Which of 14 crystals that contain germanium has a longitudinal speed of sound of 6.8 km/s, within 0.1 km/s? Candidates are calculated one at a time with PET-OMat-S in UPET 0.3.1. Earlier calculations give the mean nearest-neighbour distance of each candidate:

| candidate | structure | mean nearest-neighbour distance (Å) |
|---|---|---|
| ZnGeN2 | P3m1 | 1.893 |
| Ag2GePbS4 | C2/m | 2.669 |
| GeS | rock salt | 2.719 |
| Si4GeSn2C5 | P3m1 | 1.982 |
| Si4Ge5Sn | I-4 | 2.447 |
| ZnGeTe2 | P4/mmm | 2.942 |
| Ge4SnSe3S2 | R-3m | 2.797 |
| Ge3N4 | Fd-3m | 1.944 |
| PdIrGe2 | Pmc2_1 | 2.496 |
| Pd2Pt2Si3Ge | Pm | 2.452 |
| ZrFe3Mo3Ge6 | Cmm2 | 2.609 |
| WMoSi2Ge2 | C2/m | 2.653 |
| HfZn4Si2GeN8 | P1 | 1.868 |
| Ge4Te2SeS | P2/m | 2.842 |

Earlier results for crystals that contain germanium indicate that those with a larger mean nearest-neighbour distance mostly have a lower longitudinal speed of sound, and the search uses this. Ag2GePbS4 comes first and gives 3.8 km/s. Next, with a smaller mean nearest-neighbour distance: HfZn4Si2GeN8 (1.868 Å), giving 6.8 km/s. The crystal therefore meets the target 6.8 km/s, which completes the search.